We look for the pressure at which the density of Al2B4PN5 (Cm) reaches 2.411 g/cm³, within 0.004 g/cm³, using LDA in SIESTA 5.4.2. The available settings are 0, 0.5, 1 and 1.5 GPa, and runs are limited to these.

At 0 GPa, the first result is 2.381 g/cm³. It is known that pressure raises the density. As the current value is too low, the search moves to 0.5 GPa and obtains 2.409 g/cm³. Since this falls within the tolerance, no further run is needed.